We look for the uniaxial strain along z that gives BeSe (zinc blende) a minimum direct gap of 4.11 eV, within 0.02 eV, using PBEsol calculations in the unnamed code. For this exercise, the available settings are limited to -3, -2.5, -2, -1.5, -1, -0.5, 0, +1, +1.5, +2, +2.5 and +3 %.

The search begins at 0 %, which gives 4.28 eV. At this point the result is too high, but one run cannot show the direction. A second run at +1 % yields 4.19 eV. From a linear estimate based on the last two runs, the target lies near +1.89 %. The closest setting we can use is +2 %, giving 4.10 eV. With this, the result is within the tolerance and we stop after three runs.

For reference, here are the runs just described, listed in the order in which they were done.

```json
[
  {"strain (%)": 0, "minimum direct gap (eV)": 4.28},
  {"strain (%)": 1, "minimum direct gap (eV)": 4.19},
  {"strain (%)": 2, "minimum direct gap (eV)": 4.10}
]
```